SrHfO3 (P4/mbm): finding the biaxial strain in the (110) plane that gives a chosen minimum direct gap

For SrHfO3 (P4/mbm) I wanted the biaxial strain in the (110) plane at which the minimum direct gap reaches 3.68 eV, within 0.02 eV. I searched for it with PBEsol calculations in the unnamed code. Runs can be done at -4.5, -3, -1.5 and 0 % and at no other setting.

At -3 %, the first run gave 3.55 eV. The value is too low, and one run alone does not show the direction. A second run at 0 % gave 3.73 eV.

A straight line through the last two runs reaches the target at about -0.8 %. The nearest setting available is -1.5 %, and it gave 3.65 eV. This search ended without a match. -1.5 % and 0 % are next to each other among the available settings, and their results enclose 3.68 eV, yet both fall outside the tolerance. I record -1.5 % as the closest, with 3.65 eV. Interpolating linearly between them puts the target at about -0.9 %.